GPAW calculations with PBE0@PBE guide the search. The target is a minimum direct gap of 5.03 eV for AlN (rock salt), within 0.01 eV. We vary the thickness of a film with (001) faces. The geometries are those relaxed with PBEsol, not with the method used for the values. We restrict the search to the settings we can compute, which are 4, 6.1, 8.1 and 10.1 Å.

At 8.1 Å the calculation gives 5.12 eV. The result lies too high. A single run cannot show the trend. We test 6.1 Å and get 5.03 eV. We are within the tolerance now, and the search stops after two runs.